Identifying, among films that contain gallium, a crystal with the required ionisation energy

Calculations with VASP 6.6.1, using r2SCAN, are performed candidate by candidate in order to find which of 11 films that contain gallium has an ionisation energy of 5.667 eV, within 0.050 eV. Previous calculations provide the band gap for all of the candidates. These values are given below.

```
candidate           crystal structure    film  band gap (eV)
GaSb(10-10)                  wurtzite  11.4 Å          0.645
AlGa4P5(100)                     Imm2   7.8 Å          1.590
Al3Ga3Sb2As3P(010)                 Cm  18.4 Å          1.023
AlGa4As4P(100)                   Imm2   6.0 Å          0.590
Al4GaP5(100)                     Imm2   3.9 Å          2.606
GaSiO3(11-20)                   P-31m   9.4 Å          3.929
Al2GaAs3(010)                    Imm2   6.1 Å          0.636
Ga4SbAsP2(11-20)                  R3m  10.2 Å          0.881
Li3Al2GaO6(010)                  C2/m  12.8 Å          4.179
AlGa2In2P5(11-20)                 R3m   7.9 Å          1.633
GaInAs2(100)                   Pmn2_1   8.3 Å          1.603
```

Earlier results for films that contain gallium show that those with a larger band gap mostly have a higher ionisation energy, and this guides the choice of candidate.

Starting with Al2GaAs3(010), one obtains an ionisation energy of 5.434 eV. This is too low, so a crystal with a larger band gap is taken next: Ga4SbAsP2(11-20), whose band gap is 0.881 eV. It gives 5.052 eV. The result for Ga4SbAsP2(11-20) has moved away from the target, contrary to the rule of thumb, so the band gap is evidently not all that matters. The search continues nonetheless. The next candidate, AlGa2In2P5(11-20), has a larger band gap, namely 1.633 eV, since the last result was too low. Its value is 5.620 eV. The result agrees with the target of 5.667 eV to within the tolerance, so this crystal is the one required.